# Finding a target density among crystals that contain copper

The aim was to find, among 15 crystals that contain copper, one whose density is 6.2 g/cm³ to within 0.3 g/cm³. I used PBEsol in VASP and calculated one candidate at a time.

The table below gives the known mean atomic mass of every candidate.

```
candidate            mean atomic mass (u)
Sr2FeCuO6 (Fm-3m)                   39.06
AlCu3 (P6_3/mmc)                    54.41
Al2CuRh2 (P3m1)                     64.67
CuAu (Pmmn)                        130.26
Zr6ZnCu (Pm-3)                      84.53
Al3CuAs2Se2 (P-4m2)                 56.53
CuO (P4_2/mmc)                      39.77
ScGaCuO4 (R3m)                      34.60
Mn3CuN (P-4m2)                      48.47
AlGaCu2O4 (Pnnm)                    35.97
TlCuSe2 (P-4m2)                    106.47
GaCuTeS (Cc)                        73.23
CuAgIrRu (P3m1)                    116.18
NiCu2Ag3Bi2 (R3m)                  115.92
CuAgSn (I4/mmm)                     96.71
```

Among crystals that contain copper, earlier results show that those with a higher mean atomic mass mostly have a higher density. I used this to guide the choice.

For the first candidate, NiCu2Ag3Bi2, the density is 11.1 g/cm³. That is too high, so I turned next to a crystal with a lower mean atomic mass: Al2CuRh2, whose mean atomic mass is 64.67 u. It gives 7.3 g/cm³. A straight line through the last two results puts the target at a mean atomic mass of about 49.83 u. Of the remaining candidates, Mn3CuN comes nearest, at 48.47 u. It gives 7.6 g/cm³. Against the rule of thumb, Mn3CuN took the result further from the target. The mean atomic mass alone does not decide the outcome, and the search goes on. Since the result is too high, the next candidate has a lower mean atomic mass. I chose ScGaCuO4 (34.60 u), which gives 5.2 g/cm³. A straight line through the last two results puts the target at a mean atomic mass of about 40.38 u. Of the remaining candidates, CuO comes closest (39.77 u), and it gives 6.2 g/cm³. This crystal meets the target of 6.2 g/cm³, and I ended the search here.